**Screening films that contain vanadium for a chosen density of states near the Fermi level**

We search 16 films that contain vanadium for one with a density of states near the Fermi level of 0.973 states/eV per atom, within 0.030 states/eV per atom. Each candidate is calculated separately with r2SCAN in VASP. Here is the mean nearest-neighbour distance of each candidate, taken from earlier calculations.

| candidate | crystal structure | film | mean nearest-neighbour distance (Å) |
|---|---|---|---|
| VWSi4(010) | Cmmm | 15.6 Å | 2.5237 |
| NbVCO(11-20) | R3m | 6.1 Å | 1.9808 |
| Nb2VCN2(110) | I4/mmm | 8.6 Å | 2.0885 |
| ZrV2N3(10-10) | P-3m1 | 5.2 Å | 1.9029 |
| TaVB4(10-11) | – | 8 Å, Ta at the surface | 1.8757 |
| TiVCN(110) | P4/mmm | 4.1 Å | 2.0014 |
| Ti2VMoN2(100) | Imm2 | 4.0 Å | 1.9774 |
| VMoN2(10-10) | P-3m1 | 4.8 Å | 2.0207 |
| HfVB4(10-11) | – | 8 Å, Hf at the surface | 1.8861 |
| V2In(110) | I4/mmm | 11.2 Å | 2.5259 |
| V2SiC(11-20) | R-3m | 8.6 Å | 2.1176 |
| VO2(100) | P4_2/mnm | 11.3 Å | 1.8487 |
| VWGe4(110) | C2/m | 12.2 Å | 2.6206 |
| NbVC(11-20) | P3m1 | 7.5 Å | 2.0213 |
| V3B2(100) | P4/mbm | 5.7 Å | 2.0220 |
| TaVRu2(110) | P4/mmm | 10.3 Å | 2.5692 |

We use a trend from earlier results for films that contain vanadium: where the mean nearest-neighbour distance is larger, the density of states near the Fermi level is mostly higher. For HfVB4(10-11), the first candidate, the density of states near the Fermi level is 0.305 states/eV per atom. Below target. TaVRu2(110) has a larger mean nearest-neighbour distance, 2.5692 Å, and gives 0.955 states/eV per atom. That is the crystal we were after. The search ends.